**The band gap of LiCl (rock salt) as a function of the share of Li replaced by Ag**

Our aim is a band gap of 1.577 eV for LiCl (rock salt), within 0.100 eV, by choosing the share of Li replaced by Ag. We find the right setting through PBEsol calculations done with VASP. The settings open to us are limited to 0, 25, 50, 75 and 100 %, so only these can be considered.

We begin at 50 %, which gives 1.173 eV.

Since the result is too low and one run does not show which way to move, a second run follows at 100 %. It yields 0.722 eV.

By a linear estimate through the last two runs, the target lies near 5 %. The run at 0 %, the nearest available setting, gives 6.369 eV.

Since the target falls between the values at 0 % and 50 %, the next run is at 25 %, between these two settings. We obtain 1.529 eV.

With this, the target of 1.577 eV is met within the tolerance, and we stop.